This section identifies a crystal among 9 crystals of space group P6_3/mmc that contain silicon whose elastic constant C33 equals 104.17 GPa within 8.00 GPa. Each candidate is calculated in turn with PET-OMat-S in UPET.

The following table collects the volume per atom of each candidate as obtained in earlier calculations.

| candidate | volume per atom (Å³) |
|---|---|
| Pd2Si | 14.4 |
| LaZnSi | 22.6 |
| NiIrSi | 12.3 |
| CrCoSi | 11.4 |
| Ac3Si | 34.2 |
| NiPtSi | 12.8 |
| Li9Si4 | 14.9 |
| Hf3Ta2Si | 20.1 |
| MnAl2Si | 13.8 |

The choice of candidates follows a trend seen in earlier results for crystals of space group P6_3/mmc that contain silicon. In these, a larger volume per atom usually comes with a lower elastic constant C33. We start with MnAl2Si and obtain an elastic constant C33 of 228.39 GPa. To bring the value down, we move to Hf3Ta2Si, which has a larger volume per atom (20.1 Å³). Its result is 210.36 GPa. The value exceeds the target. We therefore choose LaZnSi, whose volume per atom is larger at 22.6 Å³, and obtain 109.11 GPa. With this result inside the tolerance, the search identifies this crystal and concludes after three runs.